Matching a wanted density across crystals of space group I4_1/amd

Which of 11 crystals of space group I4_1/amd has a density of 7.701 g/cm³, within 0.400 g/cm³? The density is calculated with r2SCAN in the unnamed code, one candidate at a time. The table below lists the mean atomic mass of every candidate, known beforehand.

```
candidate,mean atomic mass (u)
CaSi2,32.1
AlPt,111.0
CaO2,24.0
CsTeO4,54.1
Sb,121.8
TiO2,26.6
NbO2,41.6
TiNbN2,42.2
CaWO4,48.0
LuAgO2,78.7
WB,97.3
```

Guide for the search: in earlier results for crystals of space group I4_1/amd, a higher mean atomic mass mostly came with a higher density. The calculation for TiO2, the first candidate, gives 3.878 g/cm³. Too low, so we move to a higher mean atomic mass. For CsTeO4, with 54.1 u, the result is 4.079 g/cm³. The value falls short of the target. A crystal with a higher mean atomic mass is next, LuAgO2 with 78.7 u, and it gives 9.532 g/cm³. The search ends without a match. From the results so far and the rule that guided the search, the wanted crystal should have a mean atomic mass between 54.1 u and 78.7 u. None of the untried candidates falls in that range. The closest result is that of LuAgO2, with 9.532 g/cm³.